### A target formation energy among crystals that contain sulfur

Among 16 crystals that contain sulfur, the task is to find a crystal whose formation energy is -1.20 eV/atom to within 0.04 eV/atom. The formation energy is calculated with rev-vdW-DF2, in VASP, candidate by candidate.

The volume per atom of each candidate, from earlier calculations, is listed below.

| candidate | volume per atom (Å³) |
|---|---|
| Pt5TeSe8S (P3m1) | 20.646 |
| VW2SnS8 (Imm2) | 18.940 |
| Sn4SbAs3Te8S2 (Cm) | 28.877 |
| Cd2SeS (Amm2) | 23.476 |
| GeSnS2 (Pma2) | 23.636 |
| Nb2WS6 (P-6m2) | 19.183 |
| GeS (R3m) | 20.444 |
| FeBiSO2 (Pmm2) | 15.232 |
| Cd2SeS (P4/mmm) | 21.812 |
| NbS2 (R3m) | 19.174 |
| TaNbS4 (P1) | 19.271 |
| Pb4P2Te2S5 (R-3m) | 25.181 |
| Sn4SeS3 (Pm) | 25.393 |
| Pt4Te5SeS2 (P3m1) | 23.171 |
| TaWTeS3 (P3m1) | 20.242 |
| ZnGa2S4 (I-4) | 20.808 |

Among crystals that contain sulfur, a larger volume per atom has mostly gone with a higher formation energy in earlier results. The choice follows this.

Candidate one is Sn4SbAs3Te8S2: -0.20 eV/atom.

The last result is too high, so a crystal with a smaller volume per atom comes next: TaNbS4, at 19.271 Å³. It gives -1.21 eV/atom.

That matches the target of -1.20 eV/atom within the tolerance, so this is the crystal looked for, found after two runs.